The aim is to find, among 10 crystals of space group P3m1 that contain sulfur, a crystal whose formation energy is -0.87 eV/atom to within 0.01 eV/atom. Each candidate is calculated in turn with PBE+D3 using SIESTA. From earlier calculations, the mean nearest-neighbour distance of each candidate is already known:

```json
[
  {"candidate": "MgCd5Se4S2", "mean nearest-neighbour distance (Å)": 2.5728},
  {"candidate": "Ga4TeSe2S", "mean nearest-neighbour distance (Å)": 2.4904},
  {"candidate": "Zn5CdSeS5", "mean nearest-neighbour distance (Å)": 2.3500},
  {"candidate": "ZnCd5Se4S2", "mean nearest-neighbour distance (Å)": 2.5427},
  {"candidate": "Hg8Te2Se3S3", "mean nearest-neighbour distance (Å)": 2.6371},
  {"candidate": "Cd5SnSe4S2", "mean nearest-neighbour distance (Å)": 2.6188},
  {"candidate": "Ga4TeSeS2", "mean nearest-neighbour distance (Å)": 2.4689},
  {"candidate": "In4TeSeS2", "mean nearest-neighbour distance (Å)": 2.6768},
  {"candidate": "Cd5HgSe4S2", "mean nearest-neighbour distance (Å)": 2.5881},
  {"candidate": "In4TeSe2S", "mean nearest-neighbour distance (Å)": 2.7064}
]
```

Among crystals of space group P3m1 that contain sulfur, earlier results indicate that a larger mean nearest-neighbour distance usually goes with a higher formation energy. That trend is used to guide the search.

The first candidate is Cd5HgSe4S2, and its formation energy comes out at -0.60 eV/atom. That is too high, so the next candidate should have a mean nearest-neighbour distance that is smaller: Zn5CdSeS5, with 2.3500 Å. It gives -0.87 eV/atom. Since this meets the target value -0.87 eV/atom, the search is finished.